# Search over pressure for a target mean nearest-neighbour distance in ReMoS4 (R3m)

This record follows a search for the pressure that brings the mean nearest-neighbour distance of ReMoS4 (R3m) to 2.401 Å, within 0.001 Å. All runs used vdW-DF-cx in SIESTA. Keep in mind that runs exist for 0, 1.5, 3 and 4.5 GPa only.

Starting at 1.5 GPa, we obtain 2.405 Å. The value so far is too high. Since pressure usually brings the atoms closer together, the next run moves to 3 GPa, which gives 2.401 Å. At 3 GPa we get 2.401 Å, which is close enough to 2.401 Å. The search is finished after two runs.